### A target lattice parameter a for CdO (rock salt): search over the pressure

For CdO (rock salt), a lattice parameter a of 4.716 Å is wanted, within 0.004 Å. The pressure that gives it is found from PBE calculations in CP2K. Only the settings 0, 2, 4, 6 and 8 GPa are available for runs.

The search is started at 0 GPa. The result is 4.792 Å. The present value is too high. The side to search is set by a known relation: pressure usually shortens the lattice parameters. Accordingly 2 GPa is used. It yields 4.768 Å. By a linear estimate, about 6.3 GPa is needed. This is rounded to 6 GPa. There, 4.723 Å is obtained. The last change helped, but not enough. So the search goes further, to 8 GPa. There, 4.703 Å is found. Between 6 GPa and 8 GPa, no further settings are available. The target of 4.716 Å falls between their results, but neither is within the tolerance. The closer value, 4.723 Å, is given by 6 GPa. By a straight line between the two results, the target would be reached at about 6.7 GPa.